Goal for Ba5Ta2Nb2O15 (P-3m1): find the share of Ba replaced by Sr that gives a density of 6.582 g/cm³, to within 0.040 g/cm³. Runs are done in VASP at the PBEsol level. The available settings are 0, 40, 60, 80 and 100 %, and no others can be run.

Starting at 0 %, the calculation gives 7.165 g/cm³. First run used the outermost setting, and the value was too high. That leaves settings on one side only. Next: 60 %, which gives 6.733 g/cm³. On a linear estimate the target lies at about 81 %. The closest setting that can be run is 80 %: 6.568 g/cm³. Close enough to 6.582 g/cm³. Stopped after three runs.